## An electron affinity target and a screen of films that contain phosphorus

Which of these 10 films that contain phosphorus has an electron affinity of 3.60 eV, give or take 0.04 eV? One candidate at a time, optB88-vdW calculations in SIESTA answer that. For the structures themselves, a prior relaxation with PBEsol was used.

Here is the band gap for each candidate, taken from earlier calculations:

| candidate | crystal structure | film | band gap (eV) |
|---|---|---|---|
| MgZnCdP2(11-20) | – | 8 Å, Cd at the surface | 0.4 |
| GaInSbP(11-20) | R3m | 8.4 Å | 0.9 |
| GaIn4P5(100) | Imm2 | 4.1 Å | 1.8 |
| MgZn2P2(11-20) | – | 8 Å, Zn at the surface | 1.0 |
| GaP(11-20) | wurtzite | 11.5 Å | 1.5 |
| GaIn2P3(11-20) | P3m1 | 6.1 Å | 0.6 |
| Ga2InP3(010) | Imm2 | 5.9 Å | 0.2 |
| AlGa2In2P5(010) | Imm2 | 7.9 Å | 1.2 |
| GaBP2(11-20) | P3m1 | 3.5 Å | 1.3 |
| MgZnPI(11-20) | P3m1 | 4.3 Å | 2.4 |

For films that contain phosphorus, earlier results suggest that a larger band gap usually comes with a smaller electron affinity, so the choice follows that trend.

A first run on GaBP2(11-20) yields 4.28 eV. To bring the value down, GaIn4P5(100) is next, as its band gap is larger (1.8 eV). The result is 3.62 eV. This crystal matches 3.60 eV within tolerance, which ends the search.